The aim is the biaxial strain in the (001) plane that brings the minimum direct gap of Zr3GeO8 (I-42m) to 4.08 eV within 0.02 eV. The calculations use PBEsol in VASP. Calculations are available only at 0, +0.8, +1.6 and +2.4 %.

We begin at 0 %, which gives 4.19 eV. Because the first run, at the end of the range, produced a value above the target, the search continued on the only side left. The run at +1.6 % gave 3.99 eV. Drawing a straight line through the last two results gives about +0.88 % for the target. At +0.8 %, the nearest setting available, the result is 4.09 eV. This result lies within the tolerance, which ends the search after three runs.